### Locating the pressure at which TiCu2PbO4 (I-4m2) attains a prescribed lattice parameter a

This section follows a search for the pressure that gives TiCu2PbO4 (I-4m2) a lattice parameter a of 4.05 Å, within 0.01 Å, the lattice parameter a being calculated with PBEsol in VASP. Runs are possible at no settings other than 0, 5, 10 and 20 GPa, so the question can be answered only to within the spacing of this set.

We begin at 10 GPa, where the calculation gives 4.07 Å.

It is known that pressure usually shortens the lattice parameters. With the current value too high, this fixes the side on which the search must continue, and the run with 20 GPa returned 4.05 Å. The result falls within the tolerance of the target, and the search is complete after two runs.